# Searching crystals of space group I-42m for a wanted formation energy

We have 9 crystals of space group I-42m. We want one whose formation energy is -0.78 eV/atom, give or take 0.02 eV/atom. The formation energy comes from HSE06 calculations in VASP, one crystal after another. The table lists the volume per atom for each candidate. These values come from earlier calculations.

| candidate | volume per atom (Å³) |
|---|---|
| AlGaAg2S4 | 21.452 |
| MgAg2SnSe4 | 27.573 |
| Ga2CdGeAs4 | 24.069 |
| Ga2CdSiAs4 | 23.446 |
| In4GeP2Te | 28.966 |
| CdAg2SnTe4 | 34.079 |
| GaCd2AgS4 | 23.659 |
| In4GeBi2Te | 35.657 |
| Al4CSN2 | 12.552 |

Earlier results for crystals of space group I-42m give a useful rule. A larger volume per atom mostly comes with a higher formation energy. So the volume per atom guides the choice.

First candidate: GaCd2AgS4. Result: -0.69 eV/atom. Since the result is too high, we choose a crystal with a smaller volume per atom. This is AlGaAg2S4, at 21.452 Å³. Its result is -0.73 eV/atom. Above the target. Next candidate: Al4CSN2, with a smaller volume per atom of 12.552 Å³. Result: -0.97 eV/atom. Result: no match. By the search rule and the data so far, the volume per atom should lie between 12.552 Å³ and 21.452 Å³. The remaining candidates all fall outside this range. Closest result: AlGaAg2S4, with -0.73 eV/atom.